Using GPAW with RPBE, candidates from 11 crystals of two elements are calculated one by one until the Young's modulus matches 360 GPa within 7 GPa.

Known from earlier calculations, the volume per atom of each candidate is given in the following table.

\begin{tabular}{lrr}
\hline
candidate & structure & volume per atom (Å³) \\
\hline
HfRu & CsCl type & 17.4 \\
ScPt & CsCl type & 18.4 \\
InAs & rock salt & 24.3 \\
HfPt & CsCl type & 18.9 \\
GaP & R-3m & 22.0 \\
SiGe & P-6m2 & 22.6 \\
GaP & Pa-3 & 20.0 \\
SiGe & zinc blende & 22.6 \\
ScN & rock salt & 11.7 \\
NiSi2 & fluorite & 13.8 \\
Ge3As4 & P-43m & 24.9 \\
\hline
\end{tabular}

The choice is guided by earlier results for crystals of two elements, where a lower Young's modulus is mostly found together with a larger volume per atom.

Starting with HfRu, the result is 240 GPa.

Too low. A smaller volume per atom is needed, so ScN (11.7 Å³) is next, giving 359 GPa.

Here the search ends, since this is the crystal we wanted.